### A set density sought among crystals of three elements

Goal: among 15 crystals of three elements, a crystal with a density of 4.54 g/cm³ (within 0.30 g/cm³). Each candidate was run singly with SevenNet-0 in SevenNet 0.13.0.

Known beforehand, the mean atomic mass of each candidate is listed below.

```
candidate                  mean atomic mass (u)
Zn2CdO3 (Imm2)                            48.53
K4TeO5 (P-1)                              36.40
CaZnO2 (P3m1)                             34.36
PtW3Si5 (Imm2)                            98.56
Gd2AuAs4 (P-4m2)                         115.88
Li8ICl7 (Fm-3m)                           26.91
Fe5Ni4Pt (P4/mmm)                         70.91
Fe3Co3Ni4 (P4mm)                          57.91
HfNiGe2 (Pmn2_1)                          95.61
ZnCuSe2 (R3m)                             71.72
RbPbI3 (cubic perovskite)                134.67
Rb2Zr2O5 (P4/mmm)                         48.15
GaAg3O3 (R32)                             63.05
ScInSe2 (R3m)                             79.43
In2Ni3Ag (I4mm)                           85.60
```

Among crystals of three elements, a higher mean atomic mass had mostly gone with a higher density in earlier results. The search was steered by this.

The first crystal calculated was Fe3Co3Ni4, with a result of 8.79 g/cm³.

To bring the value down toward the target, a lower mean atomic mass was tried: Li8ICl7, at 26.91 u, which gave 2.47 g/cm³.

Linear estimate from the last two results: target at a mean atomic mass of about 37.06 u. Closest remaining candidate was K4TeO5 (36.40 u). Result: 3.41 g/cm³.

A linear estimate gave a mean atomic mass of about 47.81 u for the target. Among the remaining crystals, Rb2Zr2O5 (48.15 u) came nearest. It gave 4.58 g/cm³.

Its result lay within the tolerance, so this was the crystal looked for. The search ended after four runs.